The task is to find, among 15 crystals of space group P4/mmm that contain nitrogen, one with a maximum zone-centre phonon frequency without LO shift of 879.81 cm⁻¹, within 10.00 cm⁻¹. Candidates are calculated one by one with PET-OMat-S in UPET. Each candidate has a known mean nearest-neighbour distance from earlier work. The values are these:

| candidate | mean nearest-neighbour distance (Å) |
|---|---|
| Ba6SbPN2 | 2.971 |
| Mn6Ni2CN | 2.080 |
| Mg6SbPN2 | 2.301 |
| Ta2SiN | 2.402 |
| Sr6SbPN2 | 2.779 |
| Nb2CN | 2.240 |
| BaNa2BrN | 2.696 |
| Ti2PN | 2.331 |
| ZrHfTi2N4 | 2.199 |
| Ti2SnBrN3 | 2.237 |
| LaAl7N8 | 1.962 |
| Ca6SbPN2 | 2.587 |
| GaCo2NiN | 2.029 |
| Ca6AsPN2 | 2.566 |
| ZrHfN2 | 2.282 |

For crystals of space group P4/mmm that contain nitrogen, a larger mean nearest-neighbour distance mostly goes with a lower maximum zone-centre phonon frequency without LO shift. We use this to pick the next candidate.

1. Mg6SbPN2 is calculated first. It gives 541.28 cm⁻¹.
2. The result is below the target. So the next pick is LaAl7N8, with a smaller mean nearest-neighbour distance of 1.962 Å. It gives 883.27 cm⁻¹.

The result is within the tolerance. The search ends with this crystal.